## Finding the biaxial strain in the (001) plane that gives WMo3O12 (Pm) a chosen minimum direct gap

This section finds the biaxial strain in the (001) plane at which the minimum direct gap of WMo3O12 (Pm) comes to 2.107 eV, within 0.010 eV, using calculations with PBE in CP2K 2026.2. All structures used here had previously been relaxed with rev-vdW-DF2. Calculations are available only at -1.5, -1, -0.5 and 0 %.

A first run at 0 % yields 2.180 eV. The search began at the end of the range of settings, where the result came out too high. This leaves settings on one side only. With -1 % the calculation gives 2.020 eV.

By a linear estimate from the last two runs, the target lies at about -0.46 %. The closest setting that can be used is -0.5 %, and it gives 2.100 eV. The result is within the tolerance, and with that the search is complete after three runs.